The question here is which thickness of a film with (11-20) faces sets the minimum direct gap of GeSnTeSe (R3m) to 0.81 eV, within 0.03 eV, and we answer it with HSE06 calculations in VASP. Before these calculations, the crystal structures are relaxed with PBE. Only the settings 6.4, 10.6, 14.9 and 19.1 Å are open to calculation.

We start at 14.9 Å and obtain 0.90 eV. The value is too high. With only one run we cannot tell the direction, so we try 6.4 Å as well and obtain 1.32 eV.

This moves away from the target, so the next run lies on the other side, at 19.1 Å. It gives 0.81 eV. This is close enough to the target of 0.81 eV, which ends the search after three runs.